### Thickness of a film with (10-10) faces as a route to a target mean nearest-neighbour distance in PtSn (NiAs type)

Calculations with PBEsol in VASP serve to find the thickness of a film with (10-10) faces that brings the mean nearest-neighbour distance of PtSn (NiAs type) to 2.6775 Å, to within 0.0030 Å. Calculations are available only at 3.6, 7.1, 10.7 and 14.3 Å, so the answer must be chosen from these settings.

At 3.6 Å, the starting point, the result is 2.6421 Å.

A value below the target at the extreme first setting leaves only the settings on one side. Of these, 7.1 Å comes next and yields 2.6776 Å.

The target of 2.6775 Å is thereby reached within the tolerance, after two runs in total.